**Finding the strain along [010] under uniaxial stress that gives AlGaIn8As10 (Cm) a chosen volume per atom**

Calculations with PET-OMAD-S in UPET are used to find the strain along [010] under uniaxial stress at which AlGaIn8As10 (Cm) has a volume per atom of 27.10 Å³. A deviation of up to 0.02 Å³ is accepted. Runs can only be done at -2, -1, 0, +1 and +2 %.

The search starts at +1 %. The result is 27.21 Å³. So far the result is too high. It is known that stretching a crystal usually gives it more volume. This points to 0 % as the next setting, which gives 27.09 Å³.

This is within the tolerance. The search is complete. By interpolation, the setting for exactly 27.10 Å³ is about +0.08 %.